The volume per atom of TiMo3N2 (Imm2) as a function of biaxial strain in the (001) plane

The target is a volume per atom of 12.321 Å³ for TiMo3N2 (Imm2), within 0.020 Å³. We calculate with PBE in VASP to locate the biaxial strain in the (001) plane that gives it. Runs are available at -1, 0, +1 and +2 % and at no other setting.

We start at 0 % and obtain 12.031 Å³. With the value too low, the study turns to the side that the physics favours, because stretching a crystal usually gives it more volume. It runs +2 % and obtains 12.331 Å³. That meets the target of 12.321 Å³ within the tolerance, and the search stops after two runs.